The task is to find, among 12 indium-doped crystals, a crystal whose change in volume per atom is 1.2 %, within 0.1 %. Each candidate is calculated in turn with SevenNet-0 as implemented in SevenNet.

For each candidate, the distance to the site's neighbours from earlier calculations is given in the table below.

| candidate | crystal structure | defect | mean distance to neighbours (Å) |
|---|---|---|---|
| TaNbAl6 | C2/m | In-doped, cell of 48 atoms | 2.90 |
| CdTe | zinc blende | In-doped, cell of 32 atoms | 2.91 |
| Ti2GaCuO6 | R3 | In-doped, cell of 40 atoms | 2.17 |
| ZnCdHg2Te4 | Pmm2 | In-doped, cell of 32 atoms | 2.88 |
| Si9Ge | R3m | In-doped, cell of 30 atoms | 2.56 |
| SrCuO2 | P4/mmm | In-doped, cell of 32 atoms | 2.10 |
| SiGe | zinc blende | In-doped, cell of 32 atoms | 2.58 |
| YAl3B4O12 | R32 | In-doped, cell of 40 atoms | 1.97 |
| HfSiC2 | R3m | In-doped, cell of 28 atoms | 2.26 |
| GaAs | wurtzite | In-doped, cell of 36 atoms | 2.62 |
| CdSnS3 | R-3 | In-doped, cell of 30 atoms | 2.56 |
| RhSn2 | I4/mcm | In-doped, cell of 24 atoms | 3.26 |

In indium-doped crystals, as earlier results show, those with a larger distance to the site's neighbours mostly have a smaller change in volume per atom. The search is directed accordingly. The first candidate is In-doped YAl3B4O12, with a change in volume per atom of 5.1 %. This is too high, so a crystal with a larger distance to the site's neighbours comes next: In-doped CdTe, whose distance to the site's neighbours is 2.91 Å. It gives 0.3 %. A linear estimate from the last two results places the target near a distance to the site's neighbours of 2.73 Å. The closest remaining candidate is In-doped GaAs (2.62 Å), which yields 1.2 %. This crystal is therefore the one that was sought, and the search ends after three runs.